# Tuning the minimum direct gap of AlAs (wurtzite) through the thickness of a film with (10-10) faces

Aim: find the thickness of a film with (10-10) faces at which AlAs (wurtzite) has a minimum direct gap of 2.37 eV, within 0.04 eV, using PBE in VASP 6.6.1. Settings are limited to 3.5, 7, 10.5 and 14 Å.

First run at 14 Å: 1.61 eV. The opening run took the outermost setting and fell short of the target. This leaves a single direction open. Moving to 10.5 Å gives 1.66 eV. Still short of the target, the search goes further to 7 Å: 1.70 eV. Right direction, not far enough. Next is 3.5 Å, which gives 2.39 eV. That is close enough to the target of 2.37 eV, and the search stops after four runs.

The runs described above are listed below in the order they were made.

| thickness (Å) | minimum direct gap (eV) |
|---|---|
| 14 | 1.61 |
| 10.5 | 1.66 |
| 7 | 1.70 |
| 3.5 | 2.39 |